Calculations with Tersoff in LAMMPS are used to find the share of Si replaced by C that brings the mean nearest-neighbour distance of Si (diamond) to 2.03 Å within 0.04 Å. Only the following settings can be evaluated: 0, 25, 50 and 100 %.

A first calculation at 0 % yields 2.35 Å. With the first run at the limit of the range giving too high a value, the remaining settings all lie on one side of it. Of these, 25 % is taken next. The result is 2.02 Å. This meets the tolerance, and the search is complete after two runs. Interpolated between the runs, the setting for exactly 2.03 Å is about 24.2 %.